At which biaxial strain in the (001) plane does the density of SiGeSn2O8 (P2/m) come to 6.07 g/cm³, within 0.01 g/cm³? The question was answered with PBEsol calculations carried out in VASP 6.6.1. Runs are available at 0, +1.5, +3 and +4.5 % and at no other settings, which means the setting in question can only be one of these.

A first calculation at 0 % yields 6.22 g/cm³. It is known that stretching a crystal usually lowers its density. With the current value too high, this pointed the search toward +1.5 %, and the run there gave 6.14 g/cm³.

A straight line through the last two runs reaches the target at about +2.8 %, so the nearest available setting, +3 %, is taken next and gives 6.07 g/cm³. The result is within the tolerance of the target, which concludes the search.

The following table gathers these runs, ordered as they were performed.

| strain (%) | density (g/cm³) |
|---|---|
| 0 | 6.22 |
| 1.5 | 6.14 |
| 3 | 6.07 |